The question is which share of Ca replaced by Mg brings the volume per atom of CaS (rock salt) to 21.87 Å³, within 0.30 Å³. Calculations with PET-MAD-S 1.6 in UPET answer it. Runs are possible only at 0, 25, 50, 75 and 100 %.

At 50 %, the first result is 20.59 Å³.
That is too low. The direction is not yet clear, so a second run follows at 0 %. It gives 23.22 Å³.
Fitting a straight line to the last two points puts the target at about 26 %. The run at 25 %, the nearest option, gives 21.96 Å³.
This matches the target within the tolerance. The search ends here.